# Which of the crystals of space group P4/mmm that contain fluorine has the wanted band gap

We have 14 crystals of space group P4/mmm that contain fluorine and want one whose band gap is 6.98 eV, plus or minus 0.30 eV. One candidate at a time, we calculate it with HSE06 in VASP. The structures weren't relaxed again. They had been relaxed with PBEsol before. We start with the mean atomic mass, which is known for all of them.

| candidate | mean atomic mass (u) |
|---|---|
| BaPbF4 | 70.1 |
| Pb2SbF | 138.8 |
| SrCdF4 | 46.0 |
| Ag2ClF | 67.5 |
| Al2InF9 | 28.3 |
| RbFeF4 | 36.2 |
| HfTeF2 | 86.0 |
| SrPbF4 | 61.8 |
| Li2ClF | 17.1 |
| SrMgF4 | 31.3 |
| SrZnF4 | 38.2 |
| Rb2ClF | 56.3 |
| Cs2ClF | 80.1 |
| K2ClF | 33.2 |

The choice is guided by earlier results for crystals of space group P4/mmm that contain fluorine, in which a higher mean atomic mass mostly came with a smaller band gap. Let's begin with SrCdF4. Its band gap is 6.24 eV. Too low. We go to a lower mean atomic mass and take RbFeF4, whose mean atomic mass is 36.2 u. That gives 4.77 eV. Against what the rule of thumb suggests, RbFeF4 takes us further from the target, which shows the mean atomic mass isn't the whole story. Since that's too low, we look for a lower mean atomic mass. For Li2ClF the mean atomic mass is 17.1 u, and the result is 8.07 eV. Fitting a straight line through the last two results gives a mean atomic mass near 23.4 u. We pick Al2InF9, at 28.3 u, the nearest one left, and get 6.98 eV. With 6.98 eV, Al2InF9 is within the tolerance, and we can stop after four runs.